This experiment determines, with PBEsol in the unnamed plane-wave code, the biaxial strain in the (0001) plane at which Ge3Sn (P6_3mc) has a density within 0.009 g/cm³ of 5.347 g/cm³. The available settings are limited to -1, -0.5, 0, +0.5 and +1 %, and each run uses one of these.

Run 1, at -0.5 %, gives 5.478 g/cm³. The current result is too high. It is known that stretching a crystal usually lowers its density, so the search moves to +0.5 %, where the value is 5.396 g/cm³. Estimate (straight line through the last two runs): about +1.10 %. Next run at +1 %, nearest available. Result: 5.351 g/cm³. At +1 %, with 5.351 g/cm³, the target is met. The search took three runs.

The table below records every run in the sequence in which it was made.

| strain (%) | density (g/cm³) |
|---|---|
| -0.5 | 5.478 |
| 0.5 | 5.396 |
| 1 | 5.351 |